**Zn2CdHg3O6 (P3m1): mean nearest-neighbour distance controlled by pressure**

For Zn2CdHg3O6 (P3m1), the pressure is sought at which the mean nearest-neighbour distance comes to 2.026 Å (within 0.003 Å). The runs use PBEsol in CP2K. Runs are possible only at the following settings: 0, 3, 6, 9 and 12 GPa.

At 3 GPa the first run gives 2.055 Å. 6 GPa is chosen next, because the value is too high and pressure usually brings the atoms closer together. It gives 2.035 Å. Since the last step fell short, the search goes on to 9 GPa, which gives 2.018 Å. No setting meets the target. 6 GPa and 9 GPa are neighbours whose results bracket 2.026 Å, but neither lies within the tolerance. The closer is 9 GPa, with 2.018 Å. A straight line between the two reaches 2.026 Å at about 7.6 GPa.